Among 15 films with (110) faces, I looked for one with an electron affinity of 3.315 eV within 0.100 eV, calculating the electron affinity with PBE in VASP for one candidate at a time.

From earlier calculations, I compiled the band gap of all candidates, as listed below.

| candidate | crystal structure | film | band gap (eV) |
|---|---|---|---|
| ScPO4(110) | I4_1/amd | 7.1 Å | 4.018 |
| AlP(110) | zinc blende | 15.6 Å | 1.255 |
| SiS2(110) | I-42d | 7.6 Å | 2.352 |
| HfNiSn(110) | half-Heusler | 4.3 Å | 0.281 |
| RbBr(110) | rock salt | 9.9 Å | 3.720 |
| Ca4ZnO5(110) | I4/m | 15.9 Å | 2.276 |
| Cs2PtI2Br4(110) | – | 8 Å, I at the surface | 1.016 |
| C(110) | diamond | 5.1 Å, H-capped | 2.351 |
| Pb2SeS(110) | P4/mmm | 6.1 Å | 1.471 |
| ZrSeS(110) | Imma | 5.3 Å | 1.130 |
| CsKF2(110) | P4/mmm | 11.7 Å | 4.453 |
| KAg3Se2(110) | C2/m | 12.7 Å | 1.510 |
| K2SiF6(110) | Fm-3m | 8.8 Å | 6.611 |
| MgZnO2(110) | P4/mmm | 6.4 Å | 1.108 |
| LaB5C(110) | P4mm | 5.9 Å | 0.280 |

I chose candidates using a trend seen in earlier results for films with (110) faces: those with a larger band gap mostly have a smaller electron affinity.

I started the search with Ca4ZnO5(110), whose electron affinity came out as 1.326 eV.

The result lies below the target, which calls for a smaller band gap. I took LaB5C(110), at 0.280 eV, and its calculation gave 4.418 eV.

A straight line through the last two results puts the target at a band gap of about 0.992 eV. Of the remaining candidates, Cs2PtI2Br4(110) comes closest, at 1.016 eV, and it gave 4.714 eV.

The result for Cs2PtI2Br4(110) moved away from the target, contrary to the rule of thumb, so the band gap is evidently not all that matters. I continued the search nonetheless. With the result too high, I selected KAg3Se2(110), which has a larger band gap of 1.510 eV. It yielded 3.276 eV.

With this result inside the tolerance, I identified this crystal as the one sought.